We want the lattice parameter c of Sr2ZnPdSi6 (Cm) to come to 8.7332 Å, give or take 0.0300 Å, and we look for the pressure that does this. Each run is a PBE calculation in ABINIT. We can only run the calculation at the following settings: 0, 5, 10, 15 and 20 GPa.

At 5 GPa, the starting point, the result is 8.5546 Å. The current value is too low, and since pressure usually shortens the lattice parameters, we choose 0 GPa for the next run. It yields 8.7157 Å. This is close enough to 8.7332 Å, so the search is complete after two runs.